The task is to find which of 8 films with (100) faces that contain oxygen has a band gap of 0.4 eV, within 0.1 eV. The band gap is calculated for one candidate at a time with r2SCAN+D4 in the unnamed plane-wave code. Earlier calculations give the mean nearest-neighbour distance of each candidate, listed below.

```
candidate       crystal structure    film  mean nearest-neighbour distance (Å)
MgZn4O5(100)                 C2/m   8.7 Å                               1.9742
LaInO(100)                 P4/nmm   8.1 Å                               2.5340
KAg2AsO4(100)               I-42m   8.8 Å                               1.9610
LaBiTeO2(100)                I4mm   6.1 Å                               2.4455
Zn2GaNO2(100)              Cmc2_1   4.8 Å                               1.8949
Ba2Sr2P2O(100)             I4/mmm   4.8 Å                               2.7761
Ba2Cu2O3(100)                C2/m  12.9 Å                               1.9781
ThSiO4(100)              I4_1/amd  10.7 Å                               1.7441
```

Earlier results for films with (100) faces that contain oxygen show that those with a larger mean nearest-neighbour distance mostly have a smaller band gap. The search uses this to choose the next candidate. The first candidate is KAg2AsO4(100), with a band gap of 1.1 eV. The result lies above the target. Next is Ba2Cu2O3(100), whose mean nearest-neighbour distance of 1.9781 Å is larger, and the calculation gives 2.1 eV. Against expectation, Ba2Cu2O3(100) moves the result away from the target. Since mean nearest-neighbour distance does not account for everything, the search proceeds. With the value too high, LaBiTeO2(100) follows, with a larger mean nearest-neighbour distance of 2.4455 Å. It yields 0.4 eV. That is within the tolerance, which ends the search with this crystal.